## Finding the biaxial strain in the (100) plane that gives HfTi3CN3 (Amm2) the wanted volume per atom

The question is at which biaxial strain in the (100) plane the volume per atom of HfTi3CN3 (Amm2) reaches 10.154 Å³, within 0.020 Å³. I answer it with vdW-DF-C09 calculations in SIESTA. I can run the calculation at 0, +0.75, +1.5 and +2.25 % and at no other setting.

At +1.5 % the result is 10.376 Å³. The value so far is too high. Since stretching a crystal usually gives it more volume, I moved to +0.75 %, which gave 10.267 Å³. A linear estimate from the last two points puts the target near -0.03 %. I ran the closest setting, 0 %, and got 10.160 Å³. That is within tolerance, so I stopped there.

Below is a summary of each run mentioned so far, kept in the order they were made.

```
strain (%)  volume per atom (Å³)
1.5                       10.376
0.75                      10.267
0                         10.160
```